# Finding the thickness of a film with (10-10) faces at which CrTe (NiAs type) reaches a given net spin moment per atom

We searched for the thickness of a film with (10-10) faces that brings the net spin moment per atom of CrTe (NiAs type) to 1.775 μB within 0.005 μB, using LDA in SIESTA. Relaxation of the structures was done earlier with PBEsol. The calculations are limited to 3.5, 7, 10.5 and 14 Å.

A first calculation at 3.5 Å yields 1.969 μB. Since the first run was already at an end of the range and came out too high, all remaining settings lie on one side. 10.5 Å is next and gives 1.788 μB. The last step went the right way but not far enough, so the next run is at 14 Å. It gives 1.776 μB. That is within tolerance, so no further run is needed. The search took three runs.